I look among 15 crystals that contain lithium for one with a density of 12.5 g/cm³, to within 0.2 g/cm³. Each candidate is calculated in turn with revTPSS in VASP. For all candidates the mean atomic mass is known beforehand, as listed here:

```
candidate   structure  mean atomic mass (u)
LiIr          WC type                   100
Li2TaNbO6         R-3                    38
Li3Ag           Fm-3m                    32
Li2NbBiO6       Fm-3m                    41
Li2O            Pn-3m                    10
LiScTeS          Pmm2                    53
LiBiS2         P4/mmm                    70
RbLiSO           P3m1                    35
LiAgB2O4          I-4                    25
Li2HfTeO6          R3                    42
Ca2Li2SbAs       Pmm2                    48
LiAgB2Se4         I-4                    57
NaLiSO           P3m1                    19
Rb2Li2Br2O     I4/mmm                    52
LiSb2            Pa-3                    83
```

Earlier results for crystals that contain lithium show that those with a higher mean atomic mass mostly have a higher density. I use this to choose the next candidate.

I start with LiSb2: 6.0 g/cm³.

The result is too low. Next is LiIr, with a mean atomic mass of 100 u, which is higher. It gives 12.5 g/cm³.

That is the one. I stop here.